To find the biaxial strain in the (0001) plane that gives SnSe2 (CdI2 type) a volume per atom of 25.5 Å³ (within 0.1 Å³), I ran a series of PBE+D3(BJ) calculations in GPAW 26.7.0. Of all the settings one might want, only -3, -1.5, 0, +1.5 and +3 % can actually be computed.

Starting at +3 %, the calculation gives 26.0 Å³.

So far the result is too high, and because stretching a crystal usually gives it more volume, the search moves to +1.5 %. That run gives 25.8 Å³.

The result moved toward the target but did not reach it. A run further along, at 0 %, gives 25.5 Å³.

This result is close enough to 25.5 Å³, and the search ends after three runs.